The Fermi velocity of CoPtO2 (R-3m) is to be brought to 5.3 ×10⁵ m/s, within 0.1 ×10⁵ m/s, by a suitable choice of strain along [0001] under uniaxial stress. The calculations use PBE in CP2K 2026.2. For this question the available settings are 0, +0.75, +1.5 and +2.25 %. No other values can be computed.

The first run, at 0 %, gives 5.6 ×10⁵ m/s. The first run used a setting at one end of the available range, and its result was too high. Only settings on one side of it remain, so the next run uses +1.5 %, which gives 5.1 ×10⁵ m/s.

Drawing a straight line through the two latest points puts the target at roughly +0.90 %. At +0.75 %, the nearest available setting, the result is 5.3 ×10⁵ m/s. This is close enough to the target to fall within the tolerance, and the search finishes with three runs.

The following table records each of these runs in sequence, from the first to the last.

```
strain (%),mean Fermi velocity (×10⁵ m/s)
0,5.6
1.5,5.1
0.75,5.3
```